In this exercise we search among 14 films that contain cadmium for one whose band gap is 1.37 eV within 0.09 eV. Each candidate is calculated in turn with PBEsol in VASP 6.6.1.

We start from what earlier calculations have already established, namely the mean nearest-neighbour distance of each candidate, given in the table that follows.

```
candidate           crystal structure                     film  mean nearest-neighbour distance (Å)
ZnCdTe2(110)                        –   9 Å, Te at the surface                                2.642
Mg2Cd2HgS5(11-20)                 R3m                    4.1 Å                                2.408
Mg3Cd(111)                 Cu3Au type                    5.1 Å                                3.104
CdSnTe2(001)                        –  13 Å, Cd at the surface                                2.944
CdS(110)                  zinc blende                   14.4 Å                                2.493
MgCd3Te2S2(11-20)                 R3m                    4.3 Å                                2.542
CaCdPb(10-10)                   P-62m                   20.0 Å                                3.065
Zn4CdTe2Se3(11-20)                R3m                    6.2 Å                                2.479
La2CdPd4Pb(10-10)               P-3m1                   12.1 Å                                2.786
CdAg(11-20)                   WC type                    9.0 Å                                2.828
MgCd2Te2Se(11-20)                P3m1                    8.9 Å                                2.663
NaMgCd6(0001)                       –  10 Å, Na at the surface                                3.053
Cd2AsCl(11-20)                    R3m                    8.8 Å                                2.552
Cd3Te2Se(10-10)                     –  12 Å, Se at the surface                                2.691
```

For films that contain cadmium, earlier results indicate that mean nearest-neighbour distance and band gap mostly run against each other. A larger mean nearest-neighbour distance tends to mean a smaller value of band gap, and we let this steer the search.

The first candidate is CdAg(11-20), and its band gap comes out as 0.00 eV. That falls short, so we pick a candidate with a smaller mean nearest-neighbour distance, namely Zn4CdTe2Se3(11-20) (2.479 Å), which yields 1.76 eV. From a linear estimate through the last two results, the target should lie at a mean nearest-neighbour distance near 2.556 Å. Of the candidates still open, Cd2AsCl(11-20) at 2.552 Å is nearest. It gives 0.85 eV. The straight line through the two latest results meets the target at a mean nearest-neighbour distance of about 2.510 Å. Among the remaining crystals CdS(110), with 2.493 Å, is closest, and its result is 1.41 eV. We have therefore found the crystal we were looking for, after four runs in total.